Of 14 crystals of space group P4/mmm, we looked for one with a bulk modulus of 309 GPa to within 9 GPa, calculating the bulk modulus with PBE in VASP for one candidate at a time.

Each candidate's volume per atom, taken from earlier calculations, is given in the table.

```
candidate	volume per atom (Å³)
BaCaHf2O6	14.308
CoRu2Mo	13.394
Ta2Cu	18.108
CdPbF4	15.735
CdSnSeS	24.308
Sn2TeS	29.324
Ba2ZrTiO6	14.043
NaLiAl2Se4	19.686
CuRu3	13.402
GaInSe2	23.791
Li2PbAsN	16.428
Ba2ZrSnO6	14.923
TaVC2	10.283
MgSnSe2	24.751
```

In earlier results for crystals of space group P4/mmm, the bulk modulus was mostly lower when the volume per atom was larger. The candidates were chosen with this in mind.

First, Ba2ZrSnO6 was calculated and gave 143 GPa. The result was below the target, so CoRu2Mo came next, at a smaller volume per atom of 13.394 Å³. It gave 284 GPa. This was too low, so the next candidate had a smaller volume per atom: TaVC2, at 10.283 Å³. It gave 306 GPa. It met the target of 309 GPa, so no further crystals were examined.